This section finds the pressure that gives LaIrGe3 (I4mm) a density of 9.14 g/cm³, within 0.02 g/cm³. All runs used PBE as implemented in CP2K. Only 0, 2, 4 and 6 GPa are available as settings for the runs.

Starting at 0 GPa, we obtain 8.81 g/cm³. It is known that pressure raises the density. The result so far was too low, so the next setting was 4 GPa. This gave 9.15 g/cm³. The target was 9.14 g/cm³, and this result is within the tolerance. The search ended after two runs.